Calculations with PBE in VASP are used to determine the share of Zn replaced by Mg at which ZnO (zinc blende) attains a lattice parameter a of 4.6071 Å, to within 0.0005 Å. Runs are possible at no settings other than 0, 25, 50, 75 and 100 %, so the question can be answered only to within the spacing of this set.

Starting at 75 %, one obtains 4.6085 Å. The value is above the target, and a single run leaves open which way to go. A further run is therefore made at 100 %, with the result 4.6072 Å. The value is within the tolerance, so the search stops at this point.